The aim is to find, among 11 films with (11-20) faces, a crystal whose electron affinity is 4.66 eV to within 0.09 eV. Candidates were calculated one after another using PBEsol in Quantum ESPRESSO 7.5. Structural relaxation was carried out beforehand with PBE, and the resulting structures were used without further change.

The table below gives, for each candidate, the band gap obtained in earlier calculations.

| candidate | crystal structure | film | band gap (eV) |
|---|---|---|---|
| GaInP2(11-20) | P3m1 | 8.1 Å | 1.613 |
| BN(11-20) | wurtzite | 3.8 Å | 2.116 |
| MgO(11-20) | P6_3/mmc | 8.8 Å | 3.006 |
| Al2PN(11-20) | P3m1 | 5.2 Å | 1.359 |
| CdHgS2(11-20) | R3m | 6.3 Å | 1.208 |
| Cd5Te4Se(11-20) | R3m | 9.2 Å | 1.271 |
| AlAs(11-20) | wurtzite | 4.0 Å | 1.976 |
| CuAgCl2(11-20) | P3m1 | 5.9 Å | 1.525 |
| Al2AsP(11-20) | R3m | 13.9 Å | 0.849 |
| Li3LaSeC(11-20) | P3m1 | 10.1 Å | 0.990 |
| Al2Ga2InAs5(11-20) | R3m | 6.2 Å | 0.351 |

For films with (11-20) faces, earlier results indicate that the electron affinity is mostly smaller where the band gap is larger. The choice of candidates follows this tendency. A first calculation on BN(11-20) yields 4.14 eV. As the result falls short of the target, the search moves to a smaller band gap. The next candidate, GaInP2(11-20) (1.613 eV), yields 3.84 eV. The result for GaInP2(11-20) does not follow the expected trend and moves away from the target. The band gap is therefore only a partial guide, and further candidates are considered. To raise the result, a candidate with a smaller band gap is needed. Li3LaSeC(11-20), at 0.990 eV, gives 1.97 eV. Contrary to the rule of thumb, the result for Li3LaSeC(11-20) moved away from the target, so the band gap is evidently not the only factor. The search continues. The next candidate is Al2Ga2InAs5(11-20), selected for its smaller band gap of 0.351 eV, since the previous value was too low. Its result is 4.82 eV. The next candidate is Al2AsP(11-20), selected for its larger band gap of 0.849 eV, since the previous value was too high. Its result is 4.62 eV. Since the value is within the tolerance, this crystal is identified as the one sought, and no further candidates need to be examined.